Using PET-OMAD-S in UPET 0.3.1, we work through 13 crystals of space group Pm-3m that contain sulfur, one at a time, in search of a longitudinal speed of sound of 3.2 km/s within 0.1 km/s.

Previous calculations already determine the volume per atom for every candidate, which the table summarises.

<table>
<tr><th>candidate</th><th>volume per atom (Å³)</th></tr>
<tr><td>Sc4SeS3</td><td>17.7</td></tr>
<tr><td>Ba4TeS3</td><td>34.7</td></tr>
<tr><td>Ca3PbS4</td><td>23.4</td></tr>
<tr><td>Pb4Se3S</td><td>27.8</td></tr>
<tr><td>MgPb3S4</td><td>24.1</td></tr>
<tr><td>SrPb3S4</td><td>26.0</td></tr>
<tr><td>La4SeS3</td><td>25.1</td></tr>
<tr><td>Cd3PbS4</td><td>21.2</td></tr>
<tr><td>LaY3S4</td><td>21.5</td></tr>
<tr><td>Li8TeS3</td><td>16.8</td></tr>
<tr><td>Mg4TeS3</td><td>19.7</td></tr>
<tr><td>La3YS4</td><td>23.4</td></tr>
<tr><td>La4P3S</td><td>26.4</td></tr>
</table>

Among crystals of space group Pm-3m that contain sulfur, a larger volume per atom mostly goes with a lower longitudinal speed of sound, according to earlier results. The search uses this to pick the next candidate.

For the first candidate, Li8TeS3, the calculation yields 5.5 km/s. Since the result is too high, the next candidate has a larger volume per atom. We choose Pb4Se3S (27.8 Å³) and obtain 3.1 km/s. The result matches the target within the tolerance, which identifies this crystal as the one sought.